Which of these 10 crystals that contain silicon reaches a formation energy of 0.208 eV/atom, within 0.020 eV/atom? Candidates are calculated singly with PBE in Quantum ESPRESSO 7.5.

From earlier calculations, the candidates have the following values of volume per atom.

| candidate | volume per atom (Å³) |
|---|---|
| ZrSi4GeN8 (I-4) | 11.00 |
| CoRuSi2 (P2_1) | 12.24 |
| PdPtSiGe (Pmn2_1) | 15.92 |
| Ni3RuSi8 (P4/mmm) | 13.81 |
| PdPtSi4 (R-3m) | 15.61 |
| NbWSiC (R3m) | 13.72 |
| SiGe2SnS5 (Cm) | 22.45 |
| ZrHf2TiCu4Si8 (I4mm) | 15.04 |
| NiRuSi4 (C2/m) | 14.04 |
| Si3As4 (P6_3/m) | 25.55 |

Earlier results for crystals that contain silicon show that a larger volume per atom mostly goes with a higher formation energy. This guides the choice.

The search begins with CoRuSi2, giving −0.577 eV/atom.

The result is below the target, so we move to a larger volume per atom and take SiGe2SnS5, at 22.45 Å³. Result: −0.270 eV/atom.

To bring the value up, we choose a larger volume per atom. Si3As4 has 25.55 Å³ and gives 0.198 eV/atom.

This is the one looked for. It agrees with 0.208 eV/atom within the tolerance.